**LaYGa2O6 (P4/mmm): pressure needed for a chosen lattice parameter c**

Target: a lattice parameter c of 7.666 Å for LaYGa2O6 (P4/mmm), within 0.006 Å, to be reached by adjusting the pressure. Runs use PET-OMat-S in UPET. Calculations are available at 0, 3, 6 and 9 GPa and at no other settings.

The first run, at 0 GPa, gives 7.748 Å.

Pressure usually shortens the lattice parameters. With the current value too high, that points to 3 GPa, which gives 7.705 Å.

Drawing a straight line through the last two results puts the target near 5.7 GPa. Next run at 6 GPa, the nearest available, gives 7.666 Å.

Target reached within the tolerance after three runs, so no further runs are needed.